The search covers 8 crystals that contain aluminium and seeks a formation energy of -1.23 eV/atom, within 0.02 eV/atom. Each step is one PBEsol calculation in the unnamed code. Known mean nearest-neighbour distances of the candidates, from earlier calculations:

```
candidate    structure  mean nearest-neighbour distance (Å)
ZrAlNi2       P6_3/mmc                                2.496
ZnAlSbTe           R3m                                2.627
Al5As3P2           R3m                                2.403
Al2In2SbAs3         Pm                                2.536
Al3InAsP3         Pmm2                                2.408
AlIn3As3P           Pm                                2.506
Sc2Al2InN5         R3m                                2.153
AlCu3            P-6m2                                2.524
```

For crystals that contain aluminium, a larger mean nearest-neighbour distance has mostly gone with a higher formation energy in earlier results, and the choice follows this.

Starting with Al5As3P2, the calculation gives -0.49 eV/atom.

To lower the result, the next crystal has a smaller mean nearest-neighbour distance: Sc2Al2InN5, 2.153 Å, giving -1.23 eV/atom.

The search is over: this is the crystal sought. Total: two runs.